Finding a crystal with the right shear modulus among crystals of space group Pm

We have 14 crystals of space group Pm, and we want the one whose shear modulus comes to 33.28 GPa, give or take 1.00 GPa. Each candidate gets its own GFN1-xTB calculation in tblite.

Earlier calculations give us the mean nearest-neighbour distance of every candidate, as listed here:

```
candidate    mean nearest-neighbour distance (Å)
Ga8Sb2As3P3                                2.478
NbW3SeS7                                   2.417
Si7SnC8                                    1.930
Al4Ga4SbP7                                 2.420
In8As3P5                                   2.589
AlGa2As3                                   2.449
TaWMo2Se3S5                                2.456
Ga8As3P5                                   2.449
HfSi5N8                                    1.772
Si3Ge3Sn2                                  2.463
Al5GaAs5P                                  2.405
Si4GeSn3                                   2.456
Al8As3P5                                   2.386
AlGaInP3                                   2.420
```

For crystals of space group Pm, earlier results suggest that a larger mean nearest-neighbour distance mostly goes with a lower shear modulus. That tells us which candidate to try.

We begin with Al5GaAs5P. The calculation gives 30.10 GPa. As the result falls short of the target, Al8As3P5, with a smaller mean nearest-neighbour distance of 2.386 Å, is calculated next and gives 34.28 GPa. So this crystal is the one we wanted, and we are done.